A target band gap among crystals of space group Cm

Among 12 crystals of space group Cm, we looked for one with a band gap of 5.2 eV, allowing 0.2 eV, and evaluated the candidates one by one with HSE06@PBE in GPAW. We took structures that had already been relaxed with r2SCAN.

For each candidate the mean atomic mass was known beforehand, as the table shows.

| candidate | mean atomic mass (u) |
|---|---|
| In4Te5S | 113 |
| Mg3Zn3Cd2O8 | 39 |
| Ca4IBr7 | 71 |
| MgZn6CdO8 | 41 |
| Ga2InSbAsP | 80 |
| In4BrCl3 | 81 |
| Mg2ZnCd5O8 | 50 |
| Zn4TeSe2S | 72 |
| Al3InO6 | 29 |
| Al2In2BP5 | 45 |
| Cd6SeS5 | 76 |
| Ge3SnTe4 | 106 |

Among crystals of space group Cm, a higher mean atomic mass has mostly gone with a smaller band gap in earlier results, and this guides which candidate to try.

The search began with Zn4TeSe2S, with a result of 1.8 eV. This is too low, so we turned to a crystal with a lower mean atomic mass: Al3InO6, whose mean atomic mass is 29 u, gives 5.0 eV. With this the target of 5.2 eV is met within the tolerance, and this crystal is the answer.